Among 14 crystals that contain molybdenum, a crystal with a density of 10.42 g/cm³ within 0.20 g/cm³ is sought. The density is calculated for one candidate at a time, with WC in SIESTA. Known values of mean atomic mass for all candidates are given in the following table.

| candidate | mean atomic mass (u) |
|---|---|
| Mo2C (Pbcn) | 67.97 |
| Ti2GaMo (P4/mmm) | 65.35 |
| Ag3Mo5 (C2/m) | 100.42 |
| CoMoSi4 (Cmmm) | 44.54 |
| WMoO6 (P4mm) | 46.97 |
| NbMo3 (Cmmm) | 95.19 |
| TiMo (CsCl type) | 71.91 |
| TaMo4 (Fmmm) | 112.95 |
| Ti2MoN3 (P-3m1) | 38.95 |
| MoAs (P6_3/mmc) | 85.44 |
| Al5Mo (P6_322) | 38.48 |
| NiMo (WC type) | 77.32 |
| TiNb2MoN4 (P2/m) | 48.21 |
| MoP (NiAs type) | 63.46 |

A trend is known from earlier results for crystals that contain molybdenum: a higher mean atomic mass mostly goes with a higher density. It is applied here to guide the choice.

Calculation of the first candidate, Ti2MoN3, yields 6.76 g/cm³. As the last value lies below the target, MoAs, with a higher mean atomic mass of 85.44 u, follows. It yields 8.77 g/cm³. With the result too low, Ag3Mo5 is calculated next, as its mean atomic mass of 100.42 u is higher. The value obtained is 10.41 g/cm³. The crystal sought is thereby found, and no further candidates are examined.